Searching crystals of three elements for a given minimum direct gap

Problem: from 10 crystals of three elements, find a crystal with a minimum direct gap of 1.23 eV (tolerance 0.20 eV). The minimum direct gap is computed with HSE06 in VASP 6.6.1 for one candidate at a time. Structural relaxation preceded the calculations and was done with PBEsol.

Known mean atomic masses of the candidates:

```
candidate	structure	mean atomic mass (u)
CaPbS2	R-3m	77.8
NaPF6	Fm-3m	21.0
BaCdF4	R-3m	54.3
HfSn3O8	Pmmm	55.2
CaSO4	F-43m	22.7
Cu2AgCl3	I-4m2	56.9
AlBiO3	cubic perovskite	56.8
CaPt3O6	Cmmm	72.1
CaMgSi	Pnma	30.8
Cd3Pb5O8	Imm2	93.8
```

For crystals of three elements, earlier results suggest that a higher mean atomic mass usually comes with a smaller minimum direct gap, so the choice follows that trend.

1. The calculation for CaSO4, the first candidate, gives a minimum direct gap of 6.64 eV.
2. The result is above the target. The next candidate should have a higher mean atomic mass, and CaPt3O6 (mean atomic mass 72.1 u) gives 1.14 eV.

This crystal is the one sought, and the search ends.